**Search for a target elastic constant C44 among crystals of two elements**

Which of 9 crystals of two elements comes to an elastic constant C44 of 79.5 GPa, within 5.0 GPa, was determined through successive PBE calculations in Quantum ESPRESSO, one candidate per run.

For each candidate, the mean nearest-neighbour distance had already been calculated. These values are as follows.

| candidate | mean nearest-neighbour distance (Å) |
|---|---|
| CdS (zinc blende) | 2.57 |
| FeO (rock salt) | 2.15 |
| NiSi2 (fluorite) | 2.36 |
| MoC (rock salt) | 2.18 |
| BN (zinc blende) | 1.57 |
| InSb (zinc blende) | 2.87 |
| AlP (zinc blende) | 2.38 |
| NiW3 (Cu3Au type) | 2.76 |
| ScSi3 (Cu3Au type) | 2.80 |

The choice was guided by earlier results for crystals of two elements, in which a larger mean nearest-neighbour distance usually accompanied a lower elastic constant C44.

The first candidate is BN, whose elastic constant C44 comes out as 447.2 GPa. As the value is above the target, InSb is chosen next for its larger mean nearest-neighbour distance of 2.87 Å, and it gives 25.5 GPa. According to a linear estimate, the target corresponds to a mean nearest-neighbour distance of about 2.70 Å. The candidate closest to this among those left is NiW3 (2.76 Å), with a result of 149.9 GPa. The straight line connecting the two most recent results reaches the target at a mean nearest-neighbour distance of about 2.82 Å, so ScSi3, with 2.80 Å, is calculated next. It gives 58.4 GPa. The search ended without a match. Taken together, the results and the rule that guided the search place the sought crystal at a mean nearest-neighbour distance between 2.76 Å and 2.80 Å, yet none of the remaining candidates falls within that interval. The closest value obtained was that of ScSi3, at 58.4 GPa.